### Screening crystals that contain gallium to match a target minimum direct gap

In this example we had 11 crystals that contain gallium and wanted to find one with a minimum direct gap of 0.651 eV, within 0.100 eV. We calculated the minimum direct gap with r2SCAN+rVV10 in the unnamed code, one candidate at a time. The structures used here came from an earlier relaxation with r2SCAN.

The table below lists the mean atomic mass of each candidate, which was already known before the search.

```
candidate          mean atomic mass (u)
Al2Ga3P5 (R3m)                       42
GaInAg2Se4 (I-4)                     90
Al2GaIn2As5 (R3m)                    73
Al2Ga3As5 (R3m)                      64
Al2Ga3N5 (R3m)                       33
Al2Ga2AsP3 (Cm)                      45
AlGa2InSb4 (R3m)                     96
GaIn2Cu3O6 (C2/m)                    49
AlGaO3 (Cc)                          29
AlGa4Sb5 (R3m)                       91
GaIn3P4 (Cm)                         67
```

Our choice was guided by earlier results for crystals that contain gallium. In those, a higher mean atomic mass had mostly come with a smaller minimum direct gap. Our first calculation was for GaIn3P4, which gave 1.069 eV. The last value was too high, so we looked for a higher mean atomic mass. With 73 u, Al2GaIn2As5 fit, and it gave 0.600 eV. This crystal met the target of 0.651 eV within the tolerance, so we stopped.